**The pressure at which VInSnC (P3m1) reaches a target change in volume per atom**

To find where the change in volume per atom of VInSnC (P3m1) equals -0.721 % within 0.100 %, we vary the pressure and calculate each setting with MACE-MPA-0 in MACE. We compute this quantity only at 0.5, 1, 1.5 and 2 GPa.

The first run, at 1 GPa, gives -1.495 %. This is too low, and a single run does not show which way to go, so we add a second run at 2 GPa, which gives -2.812 %. A straight line through the last two runs reaches the target at about 0.41 GPa. The nearest available setting, 0.5 GPa, gives -0.756 %. With this value inside the tolerance around the target of -0.721 %, the search concludes.